Here the strain along [100] under uniaxial stress is varied until the density of Ir2RuWO8 (Cmm2) comes to 9.926 g/cm³, allowing 0.008 g/cm³ either way. Each run is an r2SCAN calculation in VASP. Of all the settings one might want, only 0, +1, +2 and +3 % can actually be computed.

The first run, at 0 %, gives 10.088 g/cm³. So far the result is too high, and because stretching a crystal usually lowers its density, the search moves to +1 %. That run gives 10.031 g/cm³.

Fitting a straight line to the last two runs gives roughly +2.8 %. Taking the nearest available setting, +3 %, the result is 9.925 g/cm³. That falls within the tolerance around the target, which ends the search.

To keep track, this table collects each run mentioned above in chronological order.

```
strain (%)  density (g/cm³)
0                    10.088
1                    10.031
3                     9.925
```